Finding the right pressure for the lattice parameter a of Li2BiSbS4 (Pmma)

We looked for the pressure that brings the lattice parameter a of Li2BiSbS4 (Pmma) to 5.619 Å, with a tolerance of 0.003 Å, using PET-OMat-S in UPET. Only the settings 0, 0.5, 1 and 1.5 GPa were possible for the runs.

At 1.5 GPa, the result is 5.550 Å. Since pressure usually shortens the lattice parameters and our value was too low, it made sense to try 0.5 GPa next. That run gave 5.600 Å.

Following a straight line through the two latest points, the target should be at roughly 0.12 GPa. At 0 GPa, the closest setting available, we get 5.618 Å. That lies within the tolerance of the target, so no more runs are needed.